Using r2SCAN in VASP, I search for the pressure at which the lattice parameter a of Ge8Se5S3 (C2/m) equals 13.4496 Å, within 0.0070 Å. The settings at which I am able to carry out runs are 0, 0.5, 1 and 1.5 GPa.

At 0 GPa the calculation gives 13.5447 Å. My result is too high at this point. Since pressure usually shortens the lattice parameters, the next setting should be 1 GPa. It gives 13.4721 Å. A linear estimate based on the last two runs gives about 1.31 GPa. Since 1.5 GPa is the nearest setting available, I run it and find 13.4356 Å. The search ends without a match. 1 GPa and 1.5 GPa are neighbouring settings whose results bracket 13.4496 Å, yet both miss the tolerance. I report 1.5 GPa as the closest, at 13.4356 Å, and a linear interpolation puts the target near 1.31 GPa.